This part of the data set records a search for the biaxial strain in the (11-20) plane that brings the mean nearest-neighbour distance of Ru (hcp) to 2.607 Å, to within 0.003 Å, using calculations with EAM in LAMMPS. Because runs are possible only at -3.6, -2.4, -1.2 and 0 %, any setting outside this list lies beyond what the data set can address.

Starting at 0 %, the value obtained is 2.652 Å.

The value so far was too high, and since stretching a crystal usually moves its atoms apart, the search moved to −1.2 %, which gave 2.628 Å.

A linear estimate from the last two runs places the target near −2.2 %, so the next run is made at the nearest available setting, −2.4 %. It yields 2.609 Å.

That result lies close enough to the target of 2.607 Å, and no further runs were needed.